### Sifting through films with (11-20) faces that contain sulfur for a given ionisation energy

Among 11 films with (11-20) faces that contain sulfur, the aim is one with an ionisation energy of 4.68 eV, give or take 0.05 eV. The ionisation energy is calculated with PBE in GPAW for one candidate after another.

As a starting point, here is the band gap of each candidate from earlier calculations.

```
candidate         crystal structure    film  band gap (eV)
LiAlS2(11-20)                   R3m   9.5 Å            2.1
CdHgTeS(11-20)                  R3m   4.4 Å            1.7
Mg3TeSeS(11-20)                P3m1   6.4 Å            2.3
Mg2SeS(11-20)                  P3m1  12.5 Å            3.0
Zn2CdHgS4(11-20)               P3m1   4.0 Å            2.2
Pb3TeSeS(11-20)                P3m1   4.4 Å            1.5
In2CS(11-20)                    R3m   7.7 Å            0.5
CdPbSeS(11-20)                  R3m   8.3 Å            1.4
MnCdS2(11-20)                   R3m   6.1 Å            0.3
ZnHgSeS(11-20)                  R3m   8.3 Å            1.2
MgHg2SeS2(11-20)               P3m1   8.5 Å            1.3
```

A useful pattern holds for films with (11-20) faces that contain sulfur in earlier results: a larger band gap mostly comes with a higher ionisation energy.

The search starts with CdPbSeS(11-20), which gives 4.97 eV. Since the value is above the target, ZnHgSeS(11-20) follows, its band gap of 1.2 eV being smaller. It returns 5.76 eV. Against expectation, ZnHgSeS(11-20) lands further from the target. Clearly band gap alone does not decide the outcome, and the search continues. Since the value is above the target, MnCdS2(11-20) follows, its band gap of 0.3 eV being smaller. It returns 4.69 eV. This is the crystal the search was looking for, found after three runs.